# Adjusting biaxial strain in the (001) plane to reach a set in-plane stress for TiCo (CsCl type)

The in-plane stress of TiCo (CsCl type) is to be brought to -1.801 GPa (tolerance 0.400 GPa) by varying the biaxial strain in the (001) plane. Each run uses MACE-MPA-0 in MACE 0.3.16. Runs can be set up at -3, -1.5, +1.5 and +3 %. Intermediate settings are not possible.

Run 1, at -3 %, gives -3.156 GPa. Value too low at this point. Because more stretching needs more tensile stress, the correction points toward -1.5 %. Run at -1.5 %: -1.734 GPa. That meets the target -1.801 GPa within tolerance. Search stopped after two runs. By interpolation between the runs, the exact value -1.801 GPa corresponds to about -1.57 %.